# Screening crystals of four elements by effective hole mass

An effective hole mass of 0.345 mₑ, within 0.080 mₑ, is wanted from one of 10 crystals of four elements. Calculations with PBE in VASP test the candidates one after another. Earlier calculations give the band gap of each candidate:

```
candidate           band gap (eV)
LuYV2O8 (I-4)               2.569
Ni4SiGeO8 (F-43m)           0.779
ScTa2GaO8 (Imm2)            2.385
Mg2Zn2H5F3 (Cm)             2.368
HfSi2PbO8 (I-4m2)           1.121
Ba2NaLiBi2 (P-62m)          0.377
KZr2BiO6 (C2/m)             3.019
YSc2Al3N6 (P2/m)            0.778
Mg4PTe2Br (Pmm2)            1.299
Al12SbAs2P9 (Cm)            0.975
```

For crystals of four elements, earlier results show that a larger band gap mostly goes with a larger effective hole mass. This guides the choice.

1. Starting with KZr2BiO6, we obtain 0.718 mₑ.
2. The result exceeds the target, so a smaller band gap is needed. LuYV2O8 has 2.569 eV and gives 2.193 mₑ.
3. LuYV2O8 breaks the rule, since its result moved away from the target. The band gap alone does not decide. We continue. We need to come down, so we choose Ni4SiGeO8, whose band gap is smaller, at 0.779 eV. This gives 1.600 mₑ.
4. That is too high. So we take a crystal with a smaller band gap: Ba2NaLiBi2, at 0.377 eV. It gives 0.137 mₑ.
5. Since the value is too low, the next candidate has a larger band gap. That is YSc2Al3N6, with 0.778 eV. Its result is 0.309 mₑ.

This is the crystal we looked for.